Selection of a crystal with a given Fermi velocity from a set of crystals that contain iridium

Among 10 crystals that contain iridium, the one with a Fermi velocity of 3.195 ×10⁵ m/s, within 0.090 ×10⁵ m/s, is sought. The Fermi velocity is calculated for one candidate at a time with PBE in GPAW 26.7.0.

Values of volume per atom from earlier calculations are given below for all candidates.

| candidate | structure | volume per atom (Å³) |
|---|---|---|
| GaIr2Bi | P-6m2 | 19.4 |
| TaVIr2 | P4/mmm | 15.0 |
| Ir3Mo | P-6m2 | 14.7 |
| IrW | Pmma | 15.1 |
| Mn2FeIr | Heusler | 12.7 |
| Rh2Ir | CdI2 type | 14.2 |
| InIrP | half-Heusler | 19.0 |
| NiAgIr2 | P4mm | 14.4 |
| AgIr | R-3m | 15.8 |
| AlAgPtIr | P4mm | 15.5 |

Candidates were chosen with reference to earlier results for crystals that contain iridium, which show that a larger volume per atom mostly goes with a higher Fermi velocity. A first calculation is performed for IrW and yields a Fermi velocity of 5.373 ×10⁵ m/s. With the result above the target, Mn2FeIr is selected next for its smaller volume per atom of 12.7 Å³. This yields 3.221 ×10⁵ m/s. This crystal is thus the one sought, and no further candidates were calculated. In total, two runs were made.